Search over the thickness of a hydrogen-capped film with (101) faces for a target ionisation energy of C (I4/mmm)

At which thickness of a hydrogen-capped film with (101) faces does the ionisation energy of C (I4/mmm) come to 3.084 eV, within 0.040 eV? This is determined with r2SCAN+D4 in VASP 6.6.1. Structures relaxed previously with LDA were used for these calculations. No settings other than 4.3, 6.5, 8.6 and 10.8 Å were considered in the runs.

At 10.8 Å, the first run yields 2.966 eV.

The first run was made at the extreme setting and gave a value that is too low, so only settings on one side remain. The next run, at 8.6 Å, gives 3.090 eV.

With this, the tolerance is satisfied. In total, two runs were made.